Using MACE-MPA-0 in MACE, we look for the pressure at which Zr2InS3 (P-3m1) reaches a lattice parameter a of 3.632 Å, allowing 0.002 Å either way. Only a fixed set of settings is available for runs, namely 0, 0.5, 1 and 1.5 GPa.

At 0.5 GPa, the first calculation gives 3.646 Å. The value so far is too high. Since pressure usually shortens the lattice parameters, the next setting to try is 1 GPa, and it gives 3.631 Å.

The target of 3.632 Å is met within the tolerance, and the search ends here. For reference, interpolation between the runs gives about 0.967 GPa for exactly 3.632 Å.